**Finding the biaxial strain in the (001) plane that gives HfO2 (rutile) the wanted density**

The question here is what biaxial strain in the (001) plane brings the density of HfO2 (rutile) to 8.804 g/cm³, to within 0.020 g/cm³. Calculations with PBE in SIESTA answer it. The runs are limited to the following settings: 0, +1.2, +2.4 and +3.6 %.

At +3.6 % the result is 8.646 g/cm³. The value so far is too low. Since stretching a crystal usually lowers its density, the next run goes to +2.4 %, which gives 8.798 g/cm³. Good enough. The search ends here, after two runs in total.